# Finding the biaxial strain in the (001) plane that gives Si3Ge2Sn (Imm2) the in-plane stress I want

To find the biaxial strain in the (001) plane at which Si3Ge2Sn (Imm2) has an in-plane stress of 1.226 GPa (within 0.100 GPa), I ran a series of PBE calculations with Quantum ESPRESSO. The calculations can only be done at -1, -0.5, +0.5 and +1 %, not at values in between.

Starting at −1 %, the calculation yields −1.293 GPa. Because more stretching needs more tensile stress, a result that is too low points toward −0.5 %. Running that setting gives −0.635 GPa. From a straight line through the last two runs, the target should be met at around +0.91 %. The closest setting is +1 %, and it gives 1.197 GPa. That falls within the tolerance, so no further runs are needed.